The uniaxial stress of In2AsP (P-4m2) depends on the strain along [001] under uniaxial stress. We seek the setting that gives −0.9 GPa, within 0.1 GPa, using calculations with PBE in VASP. The admissible settings for a run are -2, -1, +1 and +2 %. No other values can be treated.

We begin at +1 %, which yields 0.5 GPa. We know from physics that more stretching needs more tensile stress. With the present value too high, the appropriate next setting is −2 %, and the calculation there gives −0.9 GPa. The result therefore meets the target within the tolerance. In total, two runs were needed.